**The Debye temperature of crystals that contain gallium: a search for a target value**

The task is to find, among 11 crystals that contain gallium, one whose Debye temperature equals 316.89 K within 5.00 K. Calculations with PBEsol in VASP are done one candidate at a time.

The table below gives the mean nearest-neighbour distance of each candidate, taken from earlier calculations.

<table>
<tr><th>candidate</th><th>mean nearest-neighbour distance (Å)</th></tr>
<tr><td>Ga2CdS4 (I-4)</td><td>2.3186</td></tr>
<tr><td>Ga2In3P5 (Imm2)</td><td>2.4155</td></tr>
<tr><td>GaIn2P3 (P3m1)</td><td>2.4468</td></tr>
<tr><td>Ga2BiP (I-42d)</td><td>2.4627</td></tr>
<tr><td>Lu2GaInO6 (R3)</td><td>2.0592</td></tr>
<tr><td>Ga2O3 (C2/m)</td><td>1.8677</td></tr>
<tr><td>GaIn2Cu3O6 (P-3m1)</td><td>1.9048</td></tr>
<tr><td>AlGa3SbAs3 (R3m)</td><td>2.4899</td></tr>
<tr><td>SrGa2Pt3 (P6/mmm)</td><td>2.6761</td></tr>
<tr><td>Al2Ga2Sb3As (P-4m2)</td><td>2.5972</td></tr>
<tr><td>Ga2SbAsN2 (P3m1)</td><td>2.1393</td></tr>
</table>

The choice is guided by a trend. For crystals that contain gallium, those with a larger mean nearest-neighbour distance mostly show a lower Debye temperature.

The search starts with Al2Ga2Sb3As, which gives 281.36 K. Too low. We move to a smaller mean nearest-neighbour distance and select Ga2BiP, with 2.4627 Å. There the value is 264.17 K. This result for Ga2BiP runs against the rule of thumb. Other factors besides the mean nearest-neighbour distance play a part. The search proceeds. With the result below the target, we try Ga2CdS4, whose mean nearest-neighbour distance of 2.3186 Å is smaller. Its result is 279.16 K. A straight line through the two latest results suggests a mean nearest-neighbour distance of about 1.9559 Å. Since GaIn2Cu3O6 lies nearest, at 1.9048 Å, it is calculated next. The value is 361.34 K. The last two results define a straight line. It reaches the target at a mean nearest-neighbour distance of about 2.1286 Å. Among those left, Ga2SbAsN2 is closest, at 2.1393 Å, and gives 315.86 K. This meets the target. The value for Ga2SbAsN2 is 315.86 K, close enough to 316.89 K. The search took five runs.